Finding the strain along [001] under uniaxial stress that gives VCoSi (half-Heusler) the wanted minimum direct gap

The question is simple to state: what strain along [001] under uniaxial stress gives VCoSi (half-Heusler) a minimum direct gap of 0.890 eV, to within 0.009 eV? Calculations with revPBE in Elk 10.4.9 provide the answer. Before these calculations, I relaxed the crystal structures with PBE. For this question, I am limited to 0, +1, +2 and +3 %.

I begin at 0 %, which gives 1.075 eV.

At the extreme setting I started from, the result was too high. With just one direction left open, +1 % is next, and it gives 1.013 eV.

The linear estimate from the last two runs puts the target at about +3.0 %. The nearest setting I can use is +3 %, and there I get 0.891 eV.

The result is close enough to the target, so I end the search after three runs.